### Screening crystals of space group I4/mmm by Fermi velocity

The question here is which of 11 crystals of space group I4/mmm has a Fermi velocity of 8.5 ×10⁵ m/s, within 0.2 ×10⁵ m/s. We calculate the Fermi velocity one candidate at a time, with optB88-vdW in SIESTA.

Each candidate's mean nearest-neighbour distance is known from previous calculations and is listed below.

| candidate | mean nearest-neighbour distance (Å) |
|---|---|
| CsO2 | 1.89 |
| TaAl3 | 2.74 |
| SrSi2 | 2.52 |
| InAg3 | 2.99 |
| PdBi2 | 3.02 |
| Al3Mo | 2.71 |
| NbGa3 | 2.72 |
| SrGe2 | 2.61 |
| PdSn2 | 2.93 |
| MoN | 2.09 |
| PdPb2 | 3.01 |

Earlier results for crystals of space group I4/mmm show that those with a larger mean nearest-neighbour distance mostly have a higher Fermi velocity. This guides which candidate to try next. Our first calculation is for Al3Mo, with a result of 2.9 ×10⁵ m/s. The result is below the target. Next is PdBi2, whose mean nearest-neighbour distance is larger at 3.02 Å, and it comes out at 8.4 ×10⁵ m/s. That matches 8.5 ×10⁵ m/s within the tolerance, so this crystal is the one, found after two runs.